# A target electron affinity among sheets that contain oxygen

Which of 12 sheets that contain oxygen has an electron affinity of 6.99 eV, within 0.20 eV? We calculate the electron affinity for one candidate at a time, with r2SCAN+rVV10 in VASP 6.6.1. Before these calculations we relax all structures with rev-vdW-DF2. The table below shows the band gap for each candidate, taken from earlier calculations.

<table>
<tr><th>candidate</th><th>form</th><th>band gap (eV)</th></tr>
<tr><td>NiPtO4</td><td>single layer</td><td>0.73</td></tr>
<tr><td>CrClO</td><td>2 layers</td><td>1.46</td></tr>
<tr><td>PbC2O4</td><td>2 layers</td><td>3.23</td></tr>
<tr><td>Tl2O</td><td>2 layers</td><td>1.14</td></tr>
<tr><td>GePbO2</td><td>2 layers</td><td>2.28</td></tr>
<tr><td>MoO3</td><td>3 layers</td><td>2.00</td></tr>
<tr><td>PbO</td><td>5 layers</td><td>1.74</td></tr>
<tr><td>NiH2O2</td><td>3 layers</td><td>2.01</td></tr>
<tr><td>Sn2PbO3</td><td>2 layers</td><td>1.65</td></tr>
<tr><td>VClO</td><td>single layer</td><td>0.17</td></tr>
<tr><td>HfSnO3</td><td>2 layers</td><td>2.83</td></tr>
<tr><td>SnSO4</td><td>2 layers</td><td>4.23</td></tr>
</table>

Earlier results for sheets that contain oxygen show that those with a larger band gap mostly have a smaller electron affinity. We use this to guide the choice.

Candidate one is PbO. The calculation gives 2.56 eV. This is too low. So we pick a crystal with a smaller band gap: NiPtO4, with 0.73 eV. It gives 7.01 eV. NiPtO4 gives 7.01 eV, which meets the target of 6.99 eV. We stop after two runs.